**Share of Al replaced by In needed for the target volume per atom of AlN (rock salt)**

This report tracks a search for the share of Al replaced by In that brings the volume per atom of AlN (rock salt) to 8.2 Å³ within 0.2 Å³, using r2SCAN in VASP. Calculations can be run at 0, 25, 50, 75 and 100 % and at no other settings.

Run 1 at 50 % gives 10.7 Å³. The value is too high, but a single run cannot tell which way to move. At 25 % we get 9.6 Å³. The last step went the right way but not far enough, so the next run is at 0 %, further on. It gives 8.2 Å³. The target, 8.2 Å³, is met within tolerance. Search complete.